**SrZrAl2O6 (P4/mmm): adjusting the pressure to obtain a set change in volume per atom**

This search looked for the pressure that gave SrZrAl2O6 (P4/mmm) a change in volume per atom of -2.890 %, within 0.100 %. The change in volume per atom was calculated with PBE, using VASP 6.6.1. For this question, the available settings were 2, 4, 6 and 8 GPa, and each run used one of these values.

At 4 GPa, the first calculation gave -1.977 %.

The value was above the target. Since one run could not show the direction, a second run was made at 6 GPa, which gave -2.892 %. As this was close enough to -2.890 %, the search was finished.